# Finding a target entropy at 298 K among crystals that contain hafnium

We are looking for a crystal among 11 crystals that contain hafnium whose entropy at 298 K is 19.47 J/(K·mol of atoms), give or take 0.50 J/(K·mol of atoms). Each candidate is calculated separately with PET-OMAD-S in UPET 0.3.1. We already know the mean atomic mass of all candidates. Here it is:

| candidate | mean atomic mass (u) |
|---|---|
| HfTi2N3 (I4/mmm) | 52.7 |
| HfNb3C4 (Pm-3m) | 63.2 |
| HfBeSi (P6_3/mmc) | 71.9 |
| HfNiSi (Pnma) | 88.4 |
| HfTa3C4 (P4/mmm) | 96.2 |
| HfTi2CN2 (I4/mmm) | 52.4 |
| HfB (rock salt) | 94.7 |
| HfNi2Si2 (I4/mmm) | 70.4 |
| HfSe (WC type) | 128.7 |
| Hf2TiN3 (P-3m1) | 74.5 |
| HfPtRuSi2 (I-4m2) | 106.2 |

We can use a trend from earlier results here. For crystals that contain hafnium, those with a higher mean atomic mass mostly also have a higher entropy at 298 K. Our first candidate, HfBeSi, gives an entropy at 298 K of 20.80 J/(K·mol of atoms). That is too high, so we move to a crystal with a lower mean atomic mass: HfNi2Si2, at 70.4 u. It gives 26.38 J/(K·mol of atoms). The result for HfNi2Si2 breaks the rule of thumb, a reminder that the mean atomic mass is not the only factor. The search continues. We are above the target. The next crystal, HfTi2CN2, has a lower mean atomic mass (52.4 u) and gives 17.61 J/(K·mol of atoms). Drawing a straight line through the last two points, we expect the target near a mean atomic mass of 56.2 u. We pick HfTi2N3 (52.7 u), the nearest remaining, and get 18.27 J/(K·mol of atoms). That is too low, so we move to a crystal with a higher mean atomic mass: HfNb3C4, at 63.2 u. It gives 19.14 J/(K·mol of atoms). With this result, the crystal we were after has been found.